A target volume per atom of 11.29 Å³ for VNiCu (Imm2), within 0.02 Å³, is approached by varying the strain along [001] under uniaxial stress, with each run computed using PBEsol in the unnamed code. The search was confined to the discrete settings -3, -1.5, 0, +1.5 and +3 %.

At 0 %, a value of 11.36 Å³ is obtained. -3 % was tried next, because the value so far was too high and stretching a crystal usually gives it more volume. It gave 11.20 Å³. Linear estimation based on the last two runs gives a setting of about -1.3 %. The run at -1.5 %, the closest available, results in 11.28 Å³. This result is within the tolerance, so the search was concluded.

All runs described above are listed in the table below in the order in which they were performed.

| strain (%) | volume per atom (Å³) |
|---|---|
| 0 | 11.36 |
| -3 | 11.20 |
| -1.5 | 11.28 |